# Matching a set elastic constant C11 within crystals that contain gallium

The search covers 14 crystals that contain gallium and seeks an elastic constant C11 of 312 GPa, within 10 GPa, using SevenNet-0 in SevenNet for one candidate after another. The table below lists the formation energy for each candidate, taken from earlier calculations.

| candidate | formation energy (eV/atom) |
|---|---|
| LaGaIn (P-6m2) | -0.56 |
| GaAlAs2 (R3m) | -0.43 |
| GaIn2As2P (P3m1) | -0.26 |
| Lu3ScAl2Ga2O12 (R3) | -3.02 |
| LiGaS2 (I-42d) | -1.03 |
| GaIn2As2P (I-4m2) | -0.26 |
| GaBiO3 (P6_3/mmc) | -1.49 |
| GaIn6Sb7 (R3m) | -0.11 |
| Ga3InSb2P2 (R3m) | -0.20 |
| Al2GaIn2P5 (R3m) | -0.40 |
| GaIr (CsCl type) | -0.41 |
| Sc2AlGaN4 (P4/mmm) | -1.24 |
| GaCuF4 (R-3m) | -1.84 |
| BaAlGaH2O3 (P-62c) | -1.70 |

Among crystals that contain gallium, a higher formation energy mostly goes with a lower elastic constant C11, according to earlier results. The search uses this to choose candidates.

A calculation for Ga3InSb2P2, the first candidate, gives an elastic constant C11 of 76 GPa. The result falls short of the target. The search moves to a lower formation energy and takes GaCuF4 (-1.84 eV/atom), which gives 89 GPa. Since the value lies below the target, the search picks Lu3ScAl2Ga2O12, whose formation energy of -3.02 eV/atom is lower. It gives 314 GPa. With this match, the search concludes after three runs.